# Minimum direct gap of crystals that contain zinc: search for a target value

The aim is a crystal among 12 crystals that contain zinc whose minimum direct gap is 1.99 eV, within 0.10 eV. The minimum direct gap is obtained with HSE06@PBE in GPAW 26.7.0 for one candidate after another. All calculations use crystal structures relaxed previously with r2SCAN. Known values of the mean atomic mass for all candidates are given below.

| candidate | structure | mean atomic mass (u) |
|---|---|---|
| Zn2TeS | R3m | 73 |
| Mg5ZnO6 | P2/m | 24 |
| ZnCdHgTe3 | Cm | 127 |
| MgZn3Cd4O8 | Pm | 50 |
| Ca3ZnO4 | Imm2 | 31 |
| Mg5ZnO6 | P-6m2 | 24 |
| ZnSnO3 | R3c | 46 |
| Mg4Zn3O7 | C2/m | 29 |
| MgZnCd2S4 | Cm | 55 |
| Zn2TeSe | Pm | 84 |
| ZnGeO3 | Pnma | 37 |
| CaMg2ZnCd2O6 | Cm | 40 |

For crystals that contain zinc, earlier results link the mean atomic mass to the minimum direct gap: where the mean atomic mass is higher, the minimum direct gap is mostly smaller. The choice of candidates follows this.

A first calculation for ZnSnO3 yields 3.13 eV.

Too high, so the search moves to a higher mean atomic mass. Zn2TeS, with 73 u, gives 1.11 eV.

The last two results, joined by a straight line, point to a mean atomic mass of about 61 u. MgZnCd2S4, at 55 u, is the closest left and gives 2.63 eV.

Over three runs, no crystal with the wanted mean atomic mass was found. The rule guiding the search, together with the results, puts this value between 55 u and 73 u. None of the untried candidates lies in that interval. MgZnCd2S4 came closest, at 2.63 eV.